At what biaxial strain in the (001) plane does the density of ZrHfNb2O8 (P-4m2) come to 7.415 g/cm³, within 0.020 g/cm³? Calculations with PBE in VASP 6.6.1 answer this. Values exist only at -2, -1, 0, +1 and +2 %, with no intermediate settings.

The first run, at +2 %, gives 7.080 g/cm³.

The result is too low, and because stretching a crystal usually lowers its density, the correction points toward 0 %. The run there gives 7.301 g/cm³.

A linear estimate places the target at about -1.0 %. The run at the nearest setting, -1 %, yields 7.409 g/cm³.

The target of 7.415 g/cm³ is thus met within the tolerance.

A complete list of the runs, in the order made, follows.

\begin{tabular}{lr}
\hline
strain (\%) & density (g/cm³) \\
\hline
2 & 7.080 \\
0 & 7.301 \\
-1 & 7.409 \\
\hline
\end{tabular}